### Target minimum direct gap for SiGe5N8 (Pm) and the biaxial strain in the (001) plane that gets there

The question is at what biaxial strain in the (001) plane the minimum direct gap of SiGe5N8 (Pm) reaches 1.91 eV, to within 0.02 eV. It is answered by calculations with PBE in GPAW 26.7.0. Runs can only be done at 0, +1, +2 and +3 %. Nothing in between is available.

A first calculation at +1 % comes out at 2.05 eV. The value is above the target. With only one point the direction is unknown, so we try +2 %, which gives 1.92 eV. That is near enough to 1.91 eV. Search finished after two runs.